Our goal: tune the pressure until the volume per atom of Ta3V3GaGe (R3) comes to 14.38 Å³, to within 0.06 Å³. Each run is a PBEsol calculation done in VASP. Keep in mind that runs are possible only at 0, 5, 10 and 20 GPa, and at no other setting.

A first run at 0 GPa gives 15.04 Å³.

The value so far is too high. We know that pressure lowers the volume per atom, so the next setting should be on the side this points to. That is 10 GPa, and it gives 14.35 Å³.

This is close enough to 14.38 Å³, and we can stop after two runs.

Interpolating between the runs, the value of exactly 14.38 Å³ would sit at about 9.57 GPa.